Among 16 crystals of space group P-6m2, one is sought whose band gap equals 1.0 eV within 0.2 eV. The candidates are calculated one after the other with r2SCAN in the unnamed code.

The candidates are listed below together with their known mean atomic mass.

```
candidate,mean atomic mass (u)
TaN,97.48
GaSe,74.35
Mn3Sb2,81.67
KCdCO3F,32.93
RbCdCO3F,39.55
Al2O3,20.39
BAs,42.87
MoTe2,117.05
MoS2,53.36
Sc7W,62.32
WC,97.93
WSe2,113.93
Ti3Al,42.65
MoP,63.46
BN,12.41
Ni7Ge4,63.76
```

Among crystals of space group P-6m2, the band gap has in earlier results mostly fallen as the mean atomic mass rises, and the search is guided accordingly. The first candidate is Al2O3, whose band gap comes out as 5.7 eV. The result lies above the target. The next choice is therefore WC, whose mean atomic mass of 97.93 u is higher. Its result is 0.0 eV. A straight line through the last two results puts the target at a mean atomic mass of about 84.33 u. Of the crystals left, Mn3Sb2 comes nearest, with 81.67 u. It gives 0.0 eV. The result lies below the target. The next choice is therefore Ni7Ge4, whose mean atomic mass of 63.76 u is lower. Its result is 0.0 eV. As the value falls short of the target, the next candidate should have a lower mean atomic mass. This is BAs, at 42.87 u, which gives 0.8 eV. The search is thus complete: this crystal meets the requirement within the tolerance.